Screening crystals of space group Cm for a target maximum zone-centre phonon frequency without LO shift

This brief searches 11 crystals of space group Cm for a maximum zone-centre phonon frequency without LO shift of 688.05 cm⁻¹ within 20.00 cm⁻¹. Candidates are calculated one by one with PBE in the unnamed plane-wave code.

The candidates are listed below with their mean atomic mass, which is already known.

| candidate | mean atomic mass (u) |
|---|---|
| Si5GeC2 | 29.6 |
| Al3InO6 | 29.2 |
| Ga3InO6 | 42.0 |
| AlGa3As2P2 | 56.0 |
| InAlN2 | 42.5 |
| In2Ni3Sb2 | 92.7 |
| Al4As2PN | 37.8 |
| Si2Ge3Pb | 80.2 |
| Ge3C | 57.5 |
| AlGaO3 | 28.9 |
| Si3Ge4Sn2C | 62.4 |

For crystals of space group Cm, earlier data link a higher mean atomic mass to a lower maximum zone-centre phonon frequency without LO shift in most cases, and this steers the selection.

The search starts with Al3InO6, which gives 781.49 cm⁻¹. Too high, so the search moves to a higher mean atomic mass and takes Al4As2PN, with 37.8 u. The result is 615.21 cm⁻¹. By a linear estimate, the target corresponds to a mean atomic mass of about 34.0 u. Of the remaining candidates, Si5GeC2 is closest at 29.6 u. Its result is 675.87 cm⁻¹. That matches the target of 688.05 cm⁻¹ within the tolerance, so this is the crystal looked for, found after three runs.